We want to find the strain along [1-100] under uniaxial stress at which Cu3Ag3Sn2 (P-6m2) has a volume per atom of 16.21 Å³, give or take 0.01 Å³. To get there we run PBEsol calculations in VASP. The list of possible settings is short: -2.4, -1.2, 0, +1.2 and +2.4 %. Nothing outside that list can be run.

Starting at 0 %, we get 16.15 Å³. The result is too low. It helps to recall that stretching a crystal usually gives it more volume. Following that, we try +2.4 %, which gives 16.28 Å³.

From the last two runs, a linear estimate says about +1.1 %. We go to +1.2 %, as close as we can get, and the result is 16.21 Å³. Close enough, so no further runs are needed.

Laid out in order, the runs look like this.

```
strain (%)  volume per atom (Å³)
0                          16.15
2.4                        16.28
1.2                        16.21
```